Target: a minimum optical phonon frequency of 174.90 cm⁻¹ ± 0.50 cm⁻¹ for WGe2 (I4/mmm). Runs with PET-MAD-S 1.6 in UPET vary the pressure until the target is met. Runs are possible only at 0, 1.5, 3 and 4.5 GPa.

The first run, at 0 GPa, gives 168.10 cm⁻¹. The first run sits at an end of the available range, and its value is too low. This leaves settings on one side only. The next run uses 1.5 GPa and gives 171.46 cm⁻¹. The linear estimate from the last two runs is about 3.0 GPa. We run at 3 GPa, the closest available setting, and get 174.76 cm⁻¹. This meets the target of 174.90 cm⁻¹ within the tolerance, and the search stops.